Selecting one of the films with (010) faces that contain phosphorus by its work function

Calculations with PBE in VASP are run on 12 films with (010) faces that contain phosphorus, one after the other, until one has a work function of 4.40 eV within 0.09 eV. The mean nearest-neighbour distance of each candidate is known from earlier calculations:

```
candidate       crystal structure                    film  mean nearest-neighbour distance (Å)
Ba4Al2SbP(010)                  –  10 Å, P at the surface                               3.0391
CoReP(010)                   Pnma                   5.7 Å                               2.2660
NbVP2(010)                   Imm2                   6.6 Å                               2.4252
Ni2PI(010)                     Cm                   7.4 Å                               2.2217
MoAsP(010)                 Cmc2_1                  17.3 Å                               2.3845
GaIn2Sb2P(010)               Imm2                   6.7 Å                               2.6550
Zr2NiP(010)                P2_1/m                   3.6 Å                               2.4280
MnRuP2(010)                Pmc2_1                   6.1 Å                               2.2382
Fe2Sb3P(010)                    –  13 Å, P at the surface                               2.4095
TaNbAsP(010)                 Imm2                   6.8 Å                               2.5209
HfMoP2(010)                  Imm2                   6.8 Å                               2.5031
Cs2ZrAsP(010)                Immm                  10.7 Å                               2.9459
```

Among films with (010) faces that contain phosphorus, earlier results link a larger mean nearest-neighbour distance to a smaller work function in most cases. We use this to choose.

1. The first candidate is TaNbAsP(010). Its work function comes out at 4.66 eV.
2. The result exceeds the target. We move to GaIn2Sb2P(010), with a larger mean nearest-neighbour distance of 2.6550 Å, and get 4.62 eV.
3. This is too high. A crystal with a larger mean nearest-neighbour distance is next: Cs2ZrAsP(010), with 2.9459 Å. It gives 2.83 eV.

The search ends without a match. Based on the results so far and the search rule, the wanted crystal should have a mean nearest-neighbour distance between 2.6550 Å and 2.9459 Å. No untried candidate falls in that range. The closest result was for GaIn2Sb2P(010), at 4.62 eV.